Which share of Se replaced by S brings GaSe (R3m) to the wanted mean nearest-neighbour distance

I searched for the share of Se replaced by S at which the mean nearest-neighbour distance of GaSe (R3m) is 2.318 Å, give or take 0.006 Å, using HSE06+D3(BJ) in the unnamed plane-wave code. Keep in mind that the calculations can only be done at 0, 25, 50, 75 and 100 %.

The run at 75 % came first, with 2.333 Å.

The value was above the target, so I added a run at 25 % to see the direction. That gave 2.397 Å.

Since the last step went the wrong way, I switched to 100 % on the other side and got 2.316 Å.

With that, the target of 2.318 Å is met within the tolerance, and the search is done.

An interpolation between the runs places exactly 2.318 Å at about 97.1 %.